Finding the right biaxial strain in the (0001) plane for the volume per atom of Sn3Pb4Se7 (R-3m)

Which biaxial strain in the (0001) plane puts the volume per atom of Sn3Pb4Se7 (R-3m) at 26.26 Å³, allowing 0.05 Å³ either way? Runs with LDA in VASP provide the answer. Runs were possible at a fixed set of values, namely -2, -1, 0, +1 and +2 %.

A first run at +2 % returns 27.21 Å³. The value stands too high at this point. Because stretching a crystal usually gives it more volume, the right move is clear. The search goes to +1 %. There it finds 26.98 Å³.

A linear estimate from the last two runs puts the target near -2.1 %. We run at -2 %, the nearest setting. The result is 26.29 Å³. That is within the tolerance, so the search ends here.